This search determines the strain along a shortest lattice vector under uniaxial stress that brings the electron affinity of BN (single layer) to 1.265 eV, within 0.006 eV. Calculations use PBE and are performed in VASP. Runs are available only at the following settings: -2.4, -1.2, 0, +1.2 and +2.4 %.

At 0 %, the calculated value is 1.157 eV.

Since the value falls short of the target and a single point gives no slope, a run at -2.4 % follows. Result: 1.144 eV.

Reversing direction, the run at +2.4 % gives 1.262 eV.

This is within the tolerance, and the search ends.